## Which of the selenium-doped crystals has the wanted gap between filled and empty levels?

This search covers 14 selenium-doped crystals. The target is a gap between filled and empty levels of 0.514 eV, within 0.040 eV. We run PBE+D3(BJ) in VASP 6.6.1 for one candidate at a time. We already know the change in volume per atom of every candidate from earlier calculations:

```
candidate,crystal structure,defect,change in volume (%)
BiSbTe2,P3m1,"Se-doped, cell of 36 atoms",-0.8
ZrSiTe,P4/nmm,"Se-doped, cell of 48 atoms",-0.8
SnS2,P6_3mc,"Se-doped, cell of 24 atoms",1.0
YIO,P4/nmm,"Se-doped, cell of 24 atoms",-1.2
LuScBr2O2,P4mm,"Se-doped, cell of 24 atoms",-0.9
SiS2,Ibam,"Se-doped, cell of 36 atoms",0.7
AgIO4,I-42m,"Se-doped, cell of 24 atoms",-3.1
Te,P3_121,"Se-doped, cell of 27 atoms",-1.3
MgCdI2Br2,Pmm2,"Se-doped, cell of 24 atoms",-1.7
MoTeS,P-3m1,"Se-doped, cell of 24 atoms",-1.1
BiSb2Te3,P3m1,"Se-doped, cell of 36 atoms",-0.8
BiSb5Te6,P3m1,"Se-doped, cell of 36 atoms",-0.7
CuI,P3m1,"Se-doped, cell of 36 atoms",-1.2
TiPI,P3m1,"Se-doped, cell of 27 atoms",1.0
```

Which candidate comes next? For selenium-doped crystals, earlier results help. A larger change in volume per atom there mostly means a larger gap between filled and empty levels. The search begins with Se-doped CuI, which gives 0.000 eV. This falls short. We try Se-doped BiSbTe2, with a larger change in volume per atom of -0.8 %. It gives 0.000 eV. The result is too low, so we go to a larger change in volume per atom. The next candidate is Se-doped SiS2 (change in volume per atom 0.7 %). We get 2.548 eV. A straight line through the last two results reaches the target at a change in volume per atom of about -0.5 %. The nearest remaining candidate is Se-doped BiSb5Te6, with -0.7 %. We get 0.073 eV. The search ends here without a match. From the results so far and the search rule, the wanted crystal should have a change in volume per atom between -0.7 % and 0.7 %. No untried candidate lies in that range. The closest result was for Se-doped BiSb5Te6, with 0.073 eV.